At which strain along [1-100] under uniaxial stress does the volume per atom of Si2GeN4 (R3m) reach 9.15 Å³, within 0.01 Å³? Calculations with PBE in GPAW answer this. Values are available at -2.4, -1.2, 0, +1.2 and +2.4 %. Other settings have no entries.

The search begins at -1.2 %, with a result of 9.01 Å³. So far the result is too low. We know that stretching a crystal usually gives it more volume. This points to 0 %, which gives 9.08 Å³.

A linear estimate places the target at about +1.2 %. So the next run is at +1.2 %, which gives 9.15 Å³. The target is met at +1.2 %, with 9.15 Å³, after three runs.